Determination of the strain along [111] under uniaxial stress that yields a prescribed volume per atom in SrS (rock salt)

For SrS (rock salt), the strain along [111] under uniaxial stress giving a volume per atom of 26.97 Å³ within 0.02 Å³ is searched for, using PBEsol as implemented in VASP 6.6.1. The settings considered here are restricted to 0, +1.2, +2.4 and +3.6 %.

The search is begun at 0 %, where 26.68 Å³ is found. It is known that stretching a crystal usually gives it more volume. With the current value too low, the calculation was therefore repeated at +2.4 %, which yielded 26.96 Å³. With this value, the target of 26.97 Å³ is met within the tolerance, so the search was ended after two runs.